Finding a crystal with a given band gap among crystals that contain silicon

Here is our question. Which of 12 crystals that contain silicon has a band gap of 2.0 eV, within 0.1 eV? We calculate the band gap for one candidate at a time, using PBE+D3(BJ) in GPAW. The structures used here were not relaxed with the same method. They were relaxed beforehand with PBEsol. Here are the candidates with their mean atomic mass. These values are known in advance.

| candidate | mean atomic mass (u) |
|---|---|
| SiGe4C (Cm) | 55 |
| SiCO4 (C222_1) | 17 |
| SiGe2Sn (R3m) | 73 |
| Sr2Si (Pnma) | 68 |
| Ag6SiSb (Pmm2) | 100 |
| ZnSiP2 (I-42d) | 39 |
| SiGe3O8 (Cmmm) | 31 |
| Cd2SiGeN4 (P2_1) | 48 |
| Si8Ge5C3 (Cm) | 39 |
| MgSiN2 (I-42d) | 20 |
| SiGeSn2N4 (Pmc2_1) | 49 |
| Si2Ge5Sn2Pb (C2) | 86 |

We can use earlier results for crystals that contain silicon. In these, a higher mean atomic mass usually comes with a smaller band gap. So the mean atomic mass helps us choose.

We start with SiGe2Sn. The calculation gives 0.0 eV. The target is higher than this. We move to a crystal with a lower mean atomic mass. That is Cd2SiGeN4, at 48 u. The result is 1.4 eV. This falls short of the target. Next we look for a lower mean atomic mass. We take ZnSiP2, whose mean atomic mass is 39 u. It yields 1.3 eV. This step did not help. The result for ZnSiP2 went the wrong way. The mean atomic mass is only a rough guide. So we keep searching. Since the value fell short of the target, SiGe3O8 was chosen for its lower mean atomic mass of 31 u. Its result was 2.0 eV. This crystal is the one we wanted. The search ends after four runs.